**The volume per atom of WMoN2 (Pmm2) as a function of biaxial strain in the (010) plane**

For WMoN2 (Pmm2), we seek the biaxial strain in the (010) plane at which the volume per atom comes to 10.01 Å³ within 0.03 Å³, using PBE calculations in VASP 6.6.1. Calculations are available only at -2, -1, 0, +1 and +2 %, so the answer must be chosen from these settings.

Starting at 0 % gives 10.30 Å³. It is known that stretching a crystal usually gives it more volume. The present value is too high, so the search moves to -2 % and obtains 10.02 Å³. The result is within the tolerance, which ends the search after two runs.